**Finding a crystal with a chosen density among crystals of space group R-3m**

Consider 12 crystals of space group R-3m. Using PBE in the unnamed code, we calculate the density candidate by candidate until one reaches 2.295 g/cm³ within 0.300 g/cm³.

Each candidate is listed below together with its mean atomic mass, which is known beforehand.

| candidate | mean atomic mass (u) |
|---|---|
| Hf5C3 | 116.1 |
| In3Sb2 | 117.6 |
| Al3Cl | 29.1 |
| CaB | 25.4 |
| Tl3MoSb2 | 158.8 |
| Pb | 207.2 |
| MgB2 | 15.3 |
| SrTe7 | 122.6 |
| Rb | 85.5 |
| V2W | 95.2 |
| LiCrO2 | 22.7 |
| Sn2Pb3Se5 | 125.4 |

The search is guided by a trend seen in earlier results for crystals of space group R-3m. In these, the ones with a higher mean atomic mass mostly have a higher density as well.

We start with Hf5C3, for which the calculation gives 10.971 g/cm³. The value lies above the target, so the next candidate should have a lower mean atomic mass. We take MgB2, with 15.3 u, and obtain 2.286 g/cm³. We have therefore found the crystal we were looking for, after two runs in total.